### Search among crystals that contain nitrogen for a set band gap

Question: which of 10 crystals that contain nitrogen has a band gap of 5.293 eV, within 0.200 eV? The band gap is calculated for one candidate at a time, with PBE0 in VASP 6.6.1. Relaxation of the structures was done separately, with PBE, before the runs listed here.

Already available for all candidates is the mean atomic mass:

| candidate | structure | mean atomic mass (u) |
|---|---|---|
| YAlN2 | P3m1 | 35.98 |
| Si3N4 | P6_3/m | 20.04 |
| YAlInN3 | I4mm | 45.45 |
| Mg3N2O8 | P2_1/c | 17.61 |
| SiGe4SnN8 | Pm | 39.24 |
| ScGaN2 | P-4m2 | 35.67 |
| YScInN3 | Imm2 | 48.45 |
| InAlN2 | R3m | 42.45 |
| Y3Sc2Al6InN12 | P31m | 33.39 |
| GaInBN3 | P3m1 | 39.56 |

Choice of candidate uses a trend from earlier results: among crystals that contain nitrogen, those with a higher mean atomic mass mostly have a smaller band gap. For YAlInN3, taken first, the band gap is 2.547 eV. To bring the value up, ScGaN2 is chosen (mean atomic mass 35.67 u, lower). Result: 3.714 eV. The last two results, joined by a straight line, point to a mean atomic mass of about 22.44 u. Taking Si3N4 (P6_3/m), at 20.04 u, gives 6.433 eV. To bring the value down, Y3Sc2Al6InN12 is chosen (mean atomic mass 33.39 u, higher). Result: 3.844 eV. After four runs, still no crystal found. Target: 5.293 eV. Going by the results and the search rule, the mean atomic mass of the wanted crystal should lie between 20.04 u and 33.39 u. None of the remaining candidates lies there. The nearest result was that of Si3N4 (P6_3/m), 6.433 eV.